At which strain along [100] under uniaxial stress does the mean nearest-neighbour distance of Ti2N2O (Cmc2_1) reach 1.849 Å, within 0.001 Å? This was determined by PBEsol calculations in VASP 6.6.1. Runs can be carried out at -1, 0, +1 and +2 % and at no other settings.

At 0 %, the initial calculation yields 1.843 Å.

So far the value is too low. It is known that stretching a crystal usually moves its atoms apart. The search therefore continues with +2 %, and the result is 1.849 Å. This value meets the target within the tolerance, and the search is therefore complete.